Au (bcc): steering its volume per atom with the share of Au replaced by In

We look for the share of Au replaced by In that gives Au (bcc) a volume per atom of 18.267 Å³, within 0.400 Å³, using OFR2 calculations in VASP. The available runs cover 0, 25, 50, 75 and 100 % and nothing in between.

A first run at 0 % returns 17.239 Å³. With the first run at an extreme setting already falling short, the search can move in one direction only. It continues with 50 % and obtains 20.263 Å³. A linear estimate from the last two results points to about 17 %. We run the nearest available setting, 25 %, and get 18.138 Å³. This result falls inside the tolerance, and the search stops here.